You want to know what biaxial strain in the (100) plane brings the volume per atom of AgCNO (Cmcm) to 14.535 Å³, give or take 0.010 Å³. I find out with r2SCAN+D3(BJ) in the unnamed code. The available runs cover -2, -1, 0, +1 and +2 %, with nothing in between.

The first result, at 0 %, is 14.668 Å³. The value lies above the target. To find the direction, I add a run at +2 %, which gives 14.512 Å³. Since the runs at 0 % and +2 % bracket the target, I run +1 % in between and get 14.572 Å³. Although 14.535 Å³ falls between the results for the neighbouring settings +1 % and +2 %, neither of them comes within the tolerance, so the search ends without a match. Of the two, +2 % comes closest with 14.512 Å³, and interpolating linearly between them puts the target near +1.6 %.